Problem: among 17 crystals of space group P2_1/c that contain oxygen, find one with a band gap within 0.20 eV of 2.36 eV. Method: PBE, in the unnamed code, calculating one candidate after another. Before the search, we gather the mean nearest-neighbour distance of each candidate from earlier calculations into a table.

| candidate | mean nearest-neighbour distance (Å) |
|---|---|
| NbRuO4 | 1.9923 |
| TiTaO4 | 2.0086 |
| RbPH2O4 | 1.4648 |
| TiRuO4 | 1.9862 |
| LaScAl2O6 | 1.8757 |
| LiLa2RuO6 | 2.0712 |
| GeSnO4 | 1.9348 |
| GeSe2O6 | 1.7508 |
| Y2Si2O7 | 1.7546 |
| HfGeO4 | 1.9448 |
| TiGeO4 | 1.9198 |
| IrWO4 | 1.9721 |
| TiVO4 | 1.9216 |
| HfNbO4 | 2.0596 |
| ZrO2 | 2.0939 |
| La2CoRuO6 | 2.1022 |
| TiO2 | 1.9072 |

We can be guided by a trend seen before in crystals of space group P2_1/c that contain oxygen: those with a larger mean nearest-neighbour distance mostly have a smaller band gap.

A calculation for IrWO4 comes first and yields 0.00 eV. Too low. We therefore choose Y2Si2O7, whose mean nearest-neighbour distance is smaller (1.7546 Å), and find 4.99 eV. From a straight line through the last two results we estimate a mean nearest-neighbour distance of 1.8692 Å. The nearest candidate left is LaScAl2O6, with 1.8757 Å, giving 3.83 eV. This is too high, so we turn to a crystal with a larger mean nearest-neighbour distance: HfGeO4, with 1.9448 Å. It gives 2.38 eV. That matches the target of 2.36 eV, and the search is complete.